Goal: find the strain along [100] under uniaxial stress at which Al2GaN3 (I4/mmm) has a minimum direct gap of 3.249 eV (±0.030 eV). All runs used PBEsol in VASP. Runs are only available at 0, +1, +2 and +3 %.

A first run at +3 % gives 2.909 eV.

The value from the first run, at the edge of the available settings, is too low. That leaves one direction only, and +1 % gives 3.269 eV. That meets the target of 3.249 eV within the tolerance, so no further runs are needed.